Progress on a search of crystals that contain phosphorus by volume per atom

Using rev-vdW-DF2 in CP2K 2026.2, we calculate the volume per atom of 12 crystals that contain phosphorus one at a time until we find one at 22.3 Å³, within 0.4 Å³. Below is the mean atomic mass of each candidate, which is available before any of the new calculations.

| candidate | mean atomic mass (u) |
|---|---|
| In2PN (P-6m2) | 68.7 |
| NbAlP2Cl2 (P2/m) | 42.1 |
| AlInSbP (P3m1) | 73.6 |
| WMoP2Br2 (P-6m2) | 83.6 |
| BP (zinc blende) | 20.9 |
| AlGa3As2P2 (Pm) | 56.0 |
| KSnP (P6_3mc) | 62.9 |
| AlIn2As2P (Imm2) | 72.9 |
| CdPSe3 (R-3) | 76.1 |
| ZrPtP2Br2 (Pm) | 84.7 |
| Cs4HgP2 (R-3m) | 113.5 |
| LaP (rock salt) | 84.9 |

A useful guide comes from earlier results for crystals that contain phosphorus: where the mean atomic mass is higher, the volume per atom is mostly larger as well.

1. We started with WMoP2Br2, which gives 19.1 Å³.
2. The result is below the target, which points to a crystal with a higher mean atomic mass. Next is LaP (84.9 u), giving 27.6 Å³.
3. Too high. We therefore moved to a lower mean atomic mass and took ZrPtP2Br2, with 84.7 u. It yields 22.4 Å³.

This is within the tolerance, so this crystal is the one sought.